Goal: find the biaxial strain in the (10-10) plane at which the minimum direct gap of Si3N4 (P6_3/m) reaches 6.316 eV, within 0.030 eV. Calculations with HSE06@PBE in GPAW. Geometry came from a prior PBEsol relaxation. Only -2, -1, 0, +1 and +2 % are open for calculation.

First run at +2 % gives 5.736 eV. Too low on the first run, which already used an extreme setting. The search can only continue on the opposite side. +1 % gives 5.888 eV.

Drawing a line through the last two results gives about -1.8 %. At -2 % the result is 6.308 eV. That meets the target of 6.316 eV within tolerance. Search closed after three runs.

The table below lists every run from this entry in order of execution.

| strain (%) | minimum direct gap (eV) |
|---|---|
| 2 | 5.736 |
| 1 | 5.888 |
| -2 | 6.308 |